Task: among 12 crystals that contain arsenic, find one with a minimum direct gap of 1.240 eV, within 0.050 eV. Method: LDA. Program: CP2K. One candidate per run.

Table: volume per atom for each candidate, from earlier calculations.

| candidate | structure | volume per atom (Å³) |
|---|---|---|
| B3Sb2As | Imm2 | 15.979 |
| CuAsPCl | P3m1 | 17.685 |
| Al2SbAs | Pmn2_1 | 25.198 |
| AlGaSbAs | P3m1 | 25.043 |
| AlIn4AsP4 | Imm2 | 24.328 |
| AlGa2InAs4 | Cm | 23.521 |
| Al3Ga5As5P3 | P3m1 | 21.318 |
| NaMgAs | P4/nmm | 22.081 |
| Al2InAs3 | I-4m2 | 23.952 |
| GaAl3As4 | I-42m | 22.300 |
| Ga3AsP2 | I-4m2 | 20.511 |
| BAsO4 | I-4 | 10.976 |

The choice uses a trend seen before in crystals that contain arsenic. Crystals of this kind with a larger volume per atom mostly have a smaller minimum direct gap.

The search starts with AlGa2InAs4. Result: 0.365 eV. Below the target. Next candidate: Ga3AsP2, with a smaller volume per atom of 20.511 Å³. Result: 1.237 eV. This crystal meets the target. The search is complete.